We search 11 crystals that contain indium for a minimum direct gap of 1.121 eV, with a tolerance of 0.100 eV. Candidates are calculated one by one using HSE06@PBE in GPAW. Before the calculations, each structure was relaxed using PBEsol. For guidance we use the mean atomic mass, which is known for all candidates:

```
candidate             mean atomic mass (u)
TaInGe2O6 (P4/mmm)                    53.7
ZnIn2S4 (I-4)                         60.5
Al2In2SeS3 (Pm)                       57.3
TaNbIn2O8 (P2)                        52.6
Zn2GaInO5 (P6_3/mmc)                  43.9
Al2Ga3InAs6 (P31m)                    69.0
InSbOF5 (C2/m)                        43.4
Mg2Ga3InO8 (R-3m)                     35.8
YAl2Ga2InAs6 (Cm)                     70.6
In6AsP5 (P-4m2)                       76.6
Al2In2S5O (C2)                        46.0
```

The search is guided by earlier results for crystals that contain indium: where the mean atomic mass is higher, the minimum direct gap is mostly smaller.

1. The search begins with Al2In2S5O, which gives 1.705 eV.
2. We need a lower value and therefore a higher mean atomic mass. The next candidate, TaNbIn2O8 (52.6 u), yields 5.480 eV.
3. The result for TaNbIn2O8 moved away from the target, against the rule of thumb. The mean atomic mass is therefore not all that counts, and the search goes on. Since the value is above the target, the next choice is In6AsP5, whose mean atomic mass is higher at 76.6 u. The result is 1.137 eV.

With this result the target of 1.121 eV is met, and the search among the crystals is complete.